We ask at which strain along [100] under uniaxial stress the transverse strain of ZrTi2TaSi4 (Cmmm) reaches −0.325 %, within 0.030 %, and answer with PBEsol calculations in VASP 6.6.1. Runs are available at -1, -0.5, +0.5 and +1 % and at no other setting.

A first calculation at −0.5 % gives 0.157 %. It is known that a crystal that is stretched in one direction usually shrinks across it. As the present result is too high, the search continues with +0.5 % and finds −0.159 %. Drawing a straight line through the last two results places the target near +1.03 %. We take +1 %, the nearest setting we can use, and obtain −0.319 %. The result lies within the tolerance, which ends the search after three runs.